Which of 13 crystals of space group P3m1 has a density of states near the Fermi level of 0.21 states/eV per atom, within 0.02 states/eV per atom? To answer this, I calculated the density of states near the Fermi level of one candidate after another with LDA in CP2K. Before these calculations, I relaxed all structures with rev-vdW-DF2. The following table lists the mean atomic mass of each candidate, which was known before the search.

| candidate | mean atomic mass (u) |
|---|---|
| Ti2TeSe2S | 68.89 |
| AlInB2N4 | 27.43 |
| YAl2BN4 | 26.21 |
| Si4GeC3 | 27.63 |
| GaInGe2Te5 | 107.53 |
| Mn2PI | 66.94 |
| MgGe2SnTe5 | 102.92 |
| Al2InBN4 | 29.45 |
| InB3P2N2 | 29.65 |
| B2AsN | 27.64 |
| B2PN | 16.65 |
| AlBP2 | 24.93 |
| VGe2SbTe5 | 106.22 |

In earlier results for crystals of space group P3m1, the ones whose mean atomic mass is higher mostly have a density of states near the Fermi level that is higher. This trend, which I apply only within crystals of space group P3m1, guided the choice.

The density of states near the Fermi level of YAl2BN4, the first candidate, is 0.16 states/eV per atom.

Since the result falls short of the target, the next candidate has a higher mean atomic mass. I took InB3P2N2 (29.65 u) and obtained 0.22 states/eV per atom.

The search therefore ends here, with this crystal as the one sought.